The task is to find the biaxial strain in the (001) plane that brings the maximum atomic spin moment of Sr2MnS4 (I4/mmm) to 3.06 μB within 0.01 μB. To this end, calculations were performed with PBEsol in VASP. The available settings are limited to 0, +1.2, +2.4 and +3.6 %, and calculations at intermediate values are not possible.

The initial run was made at 0 % and produced 2.92 μB. The starting setting was the most extreme one available. Its value fell short of the target. Settings on the far side do not exist, so the search moved the other way. With +2.4 %, the value is 3.06 μB. The search is therefore complete: +2.4 % gives 3.06 μB, which meets the target.